The density of crystals of space group Imma: a search for a set value

We search among 12 crystals of space group Imma for one with a density of 4.503 g/cm³. A difference of 0.400 g/cm³ is allowed. Each candidate is calculated in turn with PET-OMAD-S in UPET. The table gives the known mean atomic mass of each candidate.

| candidate | mean atomic mass (u) |
|---|---|
| AlIn | 71 |
| HfSnSe4 | 102 |
| WSnSe4 | 103 |
| WS3 | 70 |
| Hf4SiC | 126 |
| Si2C | 23 |
| In2AsP | 84 |
| TiTaW | 138 |
| SiGe2 | 58 |
| TaVRe | 139 |
| Sn | 119 |
| CdNiO4 | 39 |

Earlier results for crystals of space group Imma show a pattern. Those with a higher mean atomic mass mostly have a higher density. We use this to choose the next candidate.

Our first choice is In2AsP. The calculated density is 6.486 g/cm³. Too high. We need a lower mean atomic mass, so we take SiGe2 (58 u). It gives 4.414 g/cm³. So this is the crystal we were looking for.